## Ca3In (Fm-3m): Fermi velocity against biaxial strain in the (001) plane

At which biaxial strain in the (001) plane does the Fermi velocity of Ca3In (Fm-3m) reach 4.046 ×10⁵ m/s, within 0.006 ×10⁵ m/s? Calculations with WC in SIESTA 5.4.2 answer this. Calculations can be done for -2, -1, 0, +1 and +2 % and for no other setting.

The search begins with a run at 0 %, which gives 4.155 ×10⁵ m/s. The value is too high. With one point the direction is unclear. At +1 %, the second run gives 4.167 ×10⁵ m/s. Wrong direction. The next run goes to the other side, at -1 %, and yields 4.120 ×10⁵ m/s. The value moved toward the target but did not reach it. A run further on, at -2 %, gives 4.043 ×10⁵ m/s. This falls within the tolerance of the target value, 4.046 ×10⁵ m/s. The search ends after four runs.